Searching point defects in crystals that contain aluminium for a target change in volume per atom

Which of 14 point defects in crystals that contain aluminium reaches a change in volume per atom of 10.84 %, to within 0.30 %? Candidates are calculated in turn with rSCAN in GPAW 26.7.0.

The following table collects the distance to the site's neighbours of each candidate from earlier calculations.

| candidate | crystal structure | defect | mean distance to neighbours (Å) |
|---|---|---|---|
| AlGa5P2N4 | Cm | 25% C | 2.038 |
| AlGa2As3 | Pm | Te-doped, cell of 24 atoms | 2.693 |
| Al3AsP2 | P3m1 | Ge-doped, cell of 24 atoms | 2.417 |
| YAlAsP | Pmm2 | 25% Si | 2.375 |
| AlInAs2 | R3m | 12.5% Sn | 2.670 |
| HfAl2 | cubic Laves | 25% Au | 2.622 |
| YScAlN3 | P3m1 | 16.7% Se | 2.749 |
| Al2SbAs | P3m1 | 16.7% Zn | 2.502 |
| AlGa2InAs4 | Pm | 25% Se | 2.627 |
| AlGa2AsP2 | P3m1 | Si-doped, cell of 24 atoms | 2.326 |
| AlF3 | ReO3 type | Ti-doped, cell of 32 atoms | 1.949 |
| Al2Ga4AsP5 | Cm | 25% Sn | 2.578 |
| AlRu | CsCl type | 25% Nb | 2.625 |
| Al2GaBAs4 | Pm | Si-doped, cell of 32 atoms | 2.454 |

Earlier results show a trend among point defects in crystals that contain aluminium: the distance to the site's neighbours and the change in volume per atom mostly rise together, so a larger distance to the site's neighbours points to a larger change in volume per atom. The candidates are chosen accordingly.

First, YAlAsP with 25% Si is calculated, giving a change in volume per atom of -1.47 %.

The next candidate, YScAlN3 with 16.7% Se, has a larger distance to the site's neighbours of 2.749 Å, chosen because the last result was too low. Its result is 10.75 %.

With this result the crystal sought is found, and no further candidates are examined.